Selecting from crystals that contain gold by effective hole mass

The task: find one of 16 crystals that contain gold whose effective hole mass is 0.22 mₑ, within 0.05 mₑ. We calculate candidates one by one with PBEsol in GPAW.

The table below shows the minimum direct gap for each candidate, taken from earlier calculations.

| candidate | structure | minimum direct gap (eV) |
|---|---|---|
| Cs4Au6S5 | P31m | 2.267 |
| LiAuS2 | Pnnm | 1.323 |
| AlAuO2 | P6_3/mmc | 1.767 |
| ScAuO2 | P6_3/mmc | 1.964 |
| CsAuBr2Cl | Cm | 0.334 |
| AuBiS2 | P-6m2 | 1.496 |
| AuReO4 | I4_1/a | 0.862 |
| LuAuO2 | P6_3/mmc | 2.513 |
| Au4PF | P-43m | 0.356 |
| TaAu3Te2Se2 | Cmm2 | 1.133 |
| Tl4Au6S5 | P31m | 0.903 |
| AlAuSeS | Cc | 1.674 |
| In2AuCl3 | P-3m1 | 1.136 |
| K2LuAuI6 | Fm-3m | 1.278 |
| Au2Se | Pn-3m | 1.651 |
| Li2AuCl3 | Cmcm | 1.883 |

Earlier data on crystals that contain gold show a trend. Those with a larger minimum direct gap mostly also have a larger effective hole mass. We let this trend guide the search.

AlAuSeS goes first. It gives 0.36 mₑ. Too high. AuBiS2 has a smaller minimum direct gap, 1.496 eV. Its result is 0.47 mₑ. The result for AuBiS2 moves away from the target. This goes against the rule of thumb. So the minimum direct gap is not all that counts. The search goes on. We need a lower value, so we move to a smaller minimum direct gap. K2LuAuI6 has 1.278 eV and gives 0.41 mₑ. We draw a straight line through the last two points. It predicts the target near a minimum direct gap of 0.588 eV. The closest remaining candidate is Au4PF (0.356 eV). Its result is 0.22 mₑ. This is the crystal we are looking for, so the search ends.